Target: a lattice parameter b of 8.762 Å ± 0.090 Å for AgS2N (Imm2). Runs with r2SCAN+D3(BJ) in VASP vary the pressure until the target is met. Runs are possible only at 0, 2, 4 and 8 GPa.

We start at 2 GPa and get 9.273 Å. Because pressure usually shortens the lattice parameters, a value that is too high calls for a step toward 4 GPa. That run yields 8.995 Å. The step moves toward the target but stops short, so we go further, to 8 GPa, and obtain 8.567 Å. The search ends without a match. The target of 8.762 Å lies between the results for 4 GPa and 8 GPa, two neighbouring settings, yet both miss by more than the tolerance. 8 GPa comes closest and gives 8.567 Å. Linear interpolation puts the target at about 6.2 GPa.